At which pressure does the mean nearest-neighbour distance of CuAg4AuSn4 (Pm) come to 2.797 Å, within 0.002 Å? This is determined by calculations with PET-OMat-S in UPET. Runs can only be made at the following settings: 0, 1, 2 and 4 GPa.

A first run at 0 GPa gives a value of 2.813 Å. Status: the value is too high. It is known that pressure usually brings the atoms closer together. Setting 1 GPa lies on the side this indicates, and its result is 2.801 Å.

Correct direction, insufficient step. Continuing to 4 GPa gives 2.768 Å. The target lies between the results at 1 GPa and 4 GPa. The next run, at 2 GPa, gives 2.789 Å. The target of 2.797 Å lies between the results for 1 GPa and 2 GPa, which are neighbouring settings, but neither result falls within tolerance. The closest is 1 GPa, at 2.801 Å. Linear interpolation between the two reaches the target at about 1.3 GPa. The search ends without a matching setting.